# Crystals of space group P4/mmm that contain platinum: selection by density

Question: which of 13 crystals of space group P4/mmm that contain platinum has a density of 10.605 g/cm³, within 0.300 g/cm³? The density is calculated with SevenNet-0 in SevenNet 0.13.0, one candidate at a time. Known beforehand is the mean atomic mass of every candidate:

```
candidate	mean atomic mass (u)
PdPt	150.8
FeHgPt2	161.6
FePd6Pt	111.2
NiCu4Ag2Pt	90.5
MnCo6Pt	75.5
GaNiPt6	162.4
Fe5Ni2Pt3	98.2
Fe2NiPt	91.4
AuPt	196.0
Fe5Ni4Pt	70.9
Ga2Pt8Te	166.2
Fe3Co2Pt	80.1
FeNi6Pt	75.4
```

In earlier results for crystals of space group P4/mmm that contain platinum, mean atomic masses and densities mostly rise together. A higher mean atomic mass thus suggests a higher density.

The first candidate is NiCu4Ag2Pt. Its density comes out as 10.977 g/cm³. To lower the result, the next crystal has a lower mean atomic mass: Fe3Co2Pt, 80.1 u, giving 10.920 g/cm³. Since the value is too high, the next candidate has a lower mean atomic mass: MnCo6Pt, with 75.5 u. Result: 10.794 g/cm³. MnCo6Pt gives 10.794 g/cm³ and meets the target. In all, three runs were needed.